Searching among crystals of space group C2/m for a wanted Fermi velocity

Among 9 crystals of space group C2/m, one with a Fermi velocity of 7.85 ×10⁵ m/s is wanted. Results within 0.20 ×10⁵ m/s count as a match. The Fermi velocity comes from PBE calculations in GPAW, done for one candidate after another.

Earlier calculations provide the volume per atom of all candidates. These values are listed below.

| candidate | volume per atom (Å³) |
|---|---|
| Al3Pt | 15.65 |
| FeAu3 | 16.93 |
| CoRu | 12.27 |
| InCuTe2 | 25.23 |
| CoNi2Pt | 12.30 |
| AlCu2Pt | 13.58 |
| FeNi | 11.42 |
| AlAg | 16.97 |
| V2H | 9.69 |

Earlier results for crystals of space group C2/m show a trend. Those with a larger volume per atom mostly have a higher Fermi velocity. We use this to guide the choice.

I started with FeNi. The calculation gives 3.08 ×10⁵ m/s. The value lies below the target. A crystal with a larger volume per atom is therefore next. This is AlAg, at 16.97 Å³. The result is 9.31 ×10⁵ m/s. A linear estimate from the last two results gives a volume per atom of about 15.67 Å³. The closest remaining candidate is Al3Pt, at 15.65 Å³. Its result is 7.89 ×10⁵ m/s. The result lies within the tolerance. This crystal is the answer, found after three runs.